Among 13 crystals that contain phosphorus, we look for one whose Young's modulus lies within 3 GPa of 74 GPa. The calculations use UPET 0.3.1 at the PET-MAD-S 1.6+D3(BJ) level, one candidate at a time.

Each candidate's formation energy has already been calculated. The values are summarised in the table below.

| candidate | formation energy (eV/atom) |
|---|---|
| Al4AsP3 (P-43m) | -0.6819 |
| Al6SbAs4P (C222) | -0.5293 |
| Ga6In6Sb9AsP2 (P1) | -0.2319 |
| TaNbP2 (C2) | -1.1080 |
| Ga5SbAs2P2 (R3m) | -0.3846 |
| In3SbAsP (Pm) | -0.2812 |
| GaB5PN5 (Cm) | -0.9991 |
| AsPTe3 (P2/m) | 0.0801 |
| In3AsP2 (Imm2) | -0.3621 |
| AlIn7As2P6 (C2) | -0.3975 |
| Ga3InP4 (P-43m) | -0.4562 |
| In4SbAsP2 (P-4m2) | -0.2941 |
| PTeI (P3m1) | -0.0858 |

For crystals that contain phosphorus, earlier calculations indicate that a lower Young's modulus mostly accompanies a higher formation energy. The candidates are ranked accordingly.

1. For the first candidate, Ga3InP4, the result is 112 GPa.
2. Too high. The next choice is Ga6In6Sb9AsP2, whose formation energy of -0.2319 eV/atom is higher, and it yields 69 GPa.
3. Drawing a straight line through the two most recent results points to a formation energy near -0.2580 eV/atom. We therefore try In3SbAsP (-0.2812 eV/atom) and obtain 64 GPa.
4. Unexpectedly, In3SbAsP moves the result away from the target, indicating that more than the formation energy is at work. Further candidates are therefore calculated. As the value falls short of the target, a crystal with a lower formation energy is chosen next. This is In3AsP2, at -0.3621 eV/atom, and the result is 73 GPa.

As this falls within the tolerance, the search ends with this crystal after four runs.